The formation energy of crystals that contain germanium: locating a chosen value

Here 15 crystals that contain germanium are searched for a formation energy of -1.738 eV/atom, within 0.080 eV/atom, with one candidate at a time calculated by PBEsol in GPAW. The volume per atom of each candidate is known from earlier calculations and is listed below.

| candidate | structure | volume per atom (Å³) |
|---|---|---|
| LaIrGe3 | I4mm | 19.58 |
| NbSi5Ge3C3 | P3m1 | 14.46 |
| ZrSiGe2 | R3m | 24.37 |
| GeSeS | C2 | 25.12 |
| TiGe | P4/nmm | 15.92 |
| GeSnPb2 | P3m1 | 33.41 |
| Ba3Ge2 | P4_32_12 | 33.23 |
| ZrNiGe | half-Heusler | 16.42 |
| HfNi6Si3Ge3 | P-6m2 | 12.58 |
| SiGe2SnO8 | Imm2 | 9.74 |
| Si3Ge3N8 | Pm | 11.52 |
| GeO2 | C2/m | 9.95 |
| ZnAg2GeS4 | I-4 | 20.91 |
| SiGe2 | P3m1 | 21.93 |
| Mn2CoNiGe2 | P-6m2 | 11.92 |

The choice is guided by earlier results for crystals that contain germanium: in these, a larger volume per atom mostly comes with a higher formation energy.

Calculated first, Mn2CoNiGe2 gives -0.231 eV/atom.

Too high a result calls for a smaller volume per atom, and SiGe2SnO8, with 9.74 Å³, gives -1.936 eV/atom.

Taking a straight line through the last two results, a volume per atom of about 9.99 Å³ should meet the target. This makes GeO2, at 9.95 Å³, the next choice, and it gives -1.729 eV/atom.

Since this is within the tolerance of the target value, this crystal is the one that was looked for, found after three runs.